**Finding a crystal with a set band gap among crystals that contain cadmium**

There are 12 candidates, all crystals that contain cadmium. The goal is a band gap of 2.29 eV, with a tolerance of 0.09 eV. Calculations use HSE06 in VASP, one crystal at a time. These calculations start from structures relaxed with PBEsol.

The table below gives the known mean atomic mass of each candidate.

```
candidate,structure,mean atomic mass (u)
Zn2CdHgS4,P3m1,72
CrCdO4,I4_1/amd,38
Cd4TeS3,Pmm2,84
V2ZnCdO7,C2/m,36
CdHgS2,P-4m2,94
TaCd2N3,C2/m,75
Cd4TeSeS2,Pm,90
In8CdHgSb8Se2,Cm,118
CdMoF6,R-3,40
Cd5TeSe4,I-4m2,101
MgCdTeSe,P3m1,86
Mg2Cd2Te3Se,C2,92
```

The choice is guided by earlier results for crystals that contain cadmium. There, a higher mean atomic mass usually means a smaller band gap. The search starts with CdHgS2. The result is 1.28 eV. The value lies below the target. A candidate with a lower mean atomic mass is needed. TaCd2N3, at 75 u, gives 2.19 eV. Linear estimate for the mean atomic mass: about 73 u. Nearest remaining candidate: Zn2CdHgS4, at 72 u. Result: 1.83 eV. The rule of thumb fails for Zn2CdHgS4. The result moved away from the target. The mean atomic mass is only a partial guide. To raise the result, we select CdMoF6, with a lower mean atomic mass of 40 u. Its value is 2.30 eV. This crystal fits the requirement. No further candidates are needed.